Searching silicon-doped crystals for a set substitution energy

Among 11 silicon-doped crystals, the aim was a substitution energy of −1.23 eV to within 0.20 eV. Each candidate was calculated in turn with MACE-MPA-0+D3(BJ) in MACE.

The table below lists the change in volume per atom of each candidate from earlier calculations.

```
candidate	crystal structure	defect	change in volume (%)
AlGaO3	R3	Si-doped, cell of 40 atoms	-0.1
AlGaBAs3	C222_1	Si-doped, cell of 24 atoms	3.1
AlGa2In3P6	P3m1	Si-doped, cell of 36 atoms	-0.5
B12AsP	R3m	Si-doped, cell of 56 atoms	1.4
GaInO3	R32	Si-doped, cell of 40 atoms	-1.2
B3AsP2	Pmm2	Si-doped, cell of 24 atoms	3.6
AlGaIn2O6	Cm	Si-doped, cell of 30 atoms	-0.8
AlBN2	P3m1	Si-doped, cell of 36 atoms	2.3
ScAl2InN4	I-4	Si-doped, −1% biaxial strain in the (001) plane, cell of 32 atoms	-2.7
B6P	R-3m	Si-doped, cell of 28 atoms	2.6
ScAlGaN3	P3m1	Si-doped, cell of 36 atoms	-1.5
```

We relied on a trend seen earlier for silicon-doped crystals, where those with a larger change in volume per atom mostly also had a higher substitution energy.

First, Si-doped AlGa2In3P6 was calculated and gave 0.93 eV.

The value exceeded the target, so we moved to a smaller change in volume per atom and took Si-doped ScAl2InN4 (−2.7 %), which gave −2.09 eV.

Following a straight line through the last two points to a change in volume per atom of about −2.1 %, we chose Si-doped ScAlGaN3 (−1.5 %). The result was −1.25 eV.

This was the crystal being looked for, and the search ended there.